Selecting one of the crystals that contain niobium by its product of resistivity and mean free path

Target: a product of resistivity and mean free path of 10.144 ×10⁻¹⁶ Ω m², within 0.400 ×10⁻¹⁶ Ω m². Candidates: 12 crystals that contain niobium. Each is calculated with PBEsol in the unnamed code, one at a time. Earlier calculations give the Fermi velocity for each candidate. These values are listed below.

```
candidate,mean Fermi velocity (×10⁵ m/s)
NbW2 (P-3m1),8.053
NbNi2Rh (P4/mmm),2.377
TaNbN2 (P-3m1),4.431
NbMoN2 (Imm2),4.958
NbVSi (P3m1),4.208
ZrNbC (R3m),3.822
Nb2W (P-3m1),5.034
Nb3Cu (Cmmm),4.332
HfNbN2 (Pmm2),3.397
NbVBC (R3m),3.698
NbMo3 (Fm-3m),6.822
NbWMo2 (P2/m),7.531
```

Earlier results for crystals that contain niobium show that those with a higher Fermi velocity mostly have a smaller product of resistivity and mean free path. This guides the choice.

First candidate: ZrNbC. Result: 10.918 ×10⁻¹⁶ Ω m². The value is above the target, so we pick a higher Fermi velocity. NbVSi has 4.208 ×10⁵ m/s and gives 10.174 ×10⁻¹⁶ Ω m². This is the crystal sought. The search ends after two runs.